Among 12 crystals that contain nitrogen, I'm looking for one whose mean nearest-neighbour distance comes to 1.955 Å, within 0.010 Å. Method: MACE-MPA-0 in MACE, one candidate per run.

Here is the known mean atomic mass for every candidate:

| candidate | structure | mean atomic mass (u) |
|---|---|---|
| Hf2NbCN2 | I4mm | 82 |
| HfNb2CN2 | I4mm | 67 |
| ZrHf2Nb2N5 | R-3m | 70 |
| ScAl3In2N6 | P31m | 37 |
| Ga5InN6 | R3 | 46 |
| YAlAsN | P3m1 | 51 |
| Ga3InAs2N2 | Pm | 63 |
| Mg4SiGe3N8 | P1 | 28 |
| TiTa2NbN4 | P2/m | 70 |
| MoN | P-62m | 55 |
| ZrTiMoN3 | P3m1 | 46 |
| Nb4CN3 | Amm2 | 53 |

The choice leans on earlier results for crystals that contain nitrogen, where a higher mean atomic mass has mostly meant a larger mean nearest-neighbour distance.

First candidate: YAlAsN. Its mean nearest-neighbour distance comes out at 2.144 Å.

That's too high, so next is a crystal with a lower mean atomic mass: Mg4SiGe3N8, at 28 u. It gives 1.892 Å.

A straight line through the last two results puts the target at a mean atomic mass of about 34 u. Among the remaining candidates, ScAl3In2N6 comes nearest, at 37 u. It gives 1.958 Å.

That is the one. Finished after three runs.